## Finding a crystal with a target Debye temperature among crystals of space group R-3m

I looked for a crystal among 11 crystals of space group R-3m whose Debye temperature is 904.43 K to within 30.00 K, computing one at a time with PET-OMAD-S in UPET. Known mean atomic mass of each candidate:

| candidate | mean atomic mass (u) |
|---|---|
| LiAlO2 | 16.5 |
| Ba2BrN | 92.1 |
| Zn2TeSe | 84.3 |
| ZrHfN2 | 74.4 |
| CsYS2 | 71.5 |
| LaHfN2 | 86.4 |
| AuPt | 196.0 |
| Nb2MoB6 | 38.5 |
| ZrTi2B6 | 28.0 |
| Bi4Te3 | 174.1 |
| TiNb2B6 | 33.2 |

Among crystals of space group R-3m, those with a higher mean atomic mass have mostly had a lower Debye temperature in earlier results. That guides which candidate to try.

I started with Ba2BrN. Its Debye temperature comes out as 194.59 K. As the value fell short of the target, LiAlO2, whose mean atomic mass is lower at 16.5 u, was calculated next and gave 876.74 K. It matches 904.43 K, which ends the search after two runs.